To find which of 11 crystals that contain arsenic has a band gap of 1.190 eV within 0.050 eV, calculations with PBE in Quantum ESPRESSO 7.5 were carried out candidate by candidate. The geometries were taken from an earlier relaxation with PBEsol. The candidates are listed below together with their known mean atomic mass.

```
candidate     structure  mean atomic mass (u)
AlSbAsP            P3m1                    64
TaNb3Sb2As2        Pmm2                   107
Cs2SiAsP           Ima2                    80
AlIn3AsP3          Amm2                    67
B3Sb2As           I-4m2                    58
Ta3Nb3AsP5           Cm                    88
Al5Sb3As2         I-4m2                    65
Nb2AsP             Imm2                    73
AlIn3BiAs3          R3m                   101
Al2Ga3In3As8         Pm                    75
Li6AsPO8             Pm                    17
```

The selection was guided by earlier results for crystals that contain arsenic, in which a higher mean atomic mass is mostly accompanied by a smaller band gap.

First, TaNb3Sb2As2 was calculated, yielding a band gap of 0.000 eV. As the value fell short of the target, Cs2SiAsP, whose mean atomic mass is lower at 80 u, was calculated next and gave 1.203 eV. Since the result corresponds to the target of 1.190 eV, this crystal was taken as the one sought.